Goal: find the share of Co replaced by Ir at which Co4C (Pm-3m) has a net spin moment per atom of 0.43 μB (±0.04 μB). All runs used PBE in VASP. Runs are only available at 0, 25, 50 and 75 %.

Starting at 50 %: 0.86 μB. Too high. With one point the direction is unclear, so a second run at 0 % gives 1.20 μB. The step went the wrong way. At 75 %, on the other side, I get 0.43 μB. This is within the tolerance, and the search is done.